The question is which biaxial strain in the (0001) plane brings the minimum direct gap of In2O3 (R-3c) to 0.892 eV, within 0.010 eV. Each run uses PBE in VASP. Available settings for runs: -2, -1, 0, +1 and +2 %, and none in between.

The first run, at 0 %, gives 1.022 eV. The value exceeds the target, and the right direction is not yet clear. At -2 %, the result is 1.092 eV. The last step went the wrong way, so +1 %, on the other side, is next. It gives 0.968 eV. The last two runs, joined by a straight line, point to about +2.8 %. +2 % is the closest available and gives 0.898 eV. That meets the target of 0.892 eV within tolerance. The search stops here, after four runs.